### Which biaxial strain in the (001) plane gives Si2GeO6 (C222) the wanted volume per atom

At what biaxial strain in the (001) plane does the volume per atom of Si2GeO6 (C222) reach 14.896 Å³, within 0.030 Å³? Calculations with PBEsol in Quantum ESPRESSO answer this. The settings that can be computed are -2.4, -1.2, 0, +1.2 and +2.4 %.

At 0 %, the first result is 14.645 Å³.

So far the result is too low. Since stretching a crystal usually gives it more volume, the search moves to +2.4 %. The value there is 14.883 Å³. The target is met at +2.4 %, where the value is 14.883 Å³.